The question addressed here is at which pressure the density of CdF2 (fluorite) comes to 7.055 g/cm³, allowing a deviation of 0.030 g/cm³. Calculations with PET-OMAD-S+D3(BJ), run in UPET, are used to answer it. Runs can be carried out at 0, 3, 6, 9 and 12 GPa and at no other settings.

The search begins at 0 GPa, where the result is 6.483 g/cm³.

The result up to here was too low. Given that pressure raises the density, the appropriate next setting was 6 GPa, and it gave 6.794 g/cm³.

A linear estimate from the last two runs places the target near 11.0 GPa, so the next run is made at the nearest available setting, 12 GPa. It yields 7.061 g/cm³.

This meets the target of 7.055 g/cm³ within the tolerance, and the search stopped after three runs in total.

The table below lists every run described above in the order in which it was carried out.

```
pressure (GPa)	density (g/cm³)
0	6.483
6	6.794
12	7.061
```